Goal: a volume per atom of 11.65 Å³, to within 0.20 Å³. The candidates are 11 crystals of four elements. PBE+U calculations in VASP are run for one at a time. The table lists the known mean atomic mass of each candidate:

| candidate | mean atomic mass (u) |
|---|---|
| LiCr4TlO9 (C2/m) | 38 |
| Li2MnP2O8 (C2/c) | 20 |
| SrMn3Ni4O12 (Im-3) | 34 |
| Sr4Mn6MoO16 (I-43m) | 38 |
| TiV4Pb5O15 (Cmm2) | 61 |
| TiCrTl4O6 (C2/c) | 84 |
| Ca2AlCoO5 (Ima2) | 27 |
| SrVMn2O7 (Pmmn) | 33 |
| Ba2VO3F (P4/nmm) | 56 |
| BaDyFe2O5 (Pmma) | 55 |
| FeAg2O2F (C2/m) | 54 |

For crystals of four elements, earlier results help. When the mean atomic mass is higher, the volume per atom is mostly larger as well. The choice follows this trend.

Candidate one is SrVMn2O7. Its calculated volume per atom is 14.46 Å³. That is too high. So a crystal with a lower mean atomic mass comes next: Li2MnP2O8, whose mean atomic mass is 20 u. It gives 11.69 Å³. This is within the tolerance. It is the crystal we were looking for.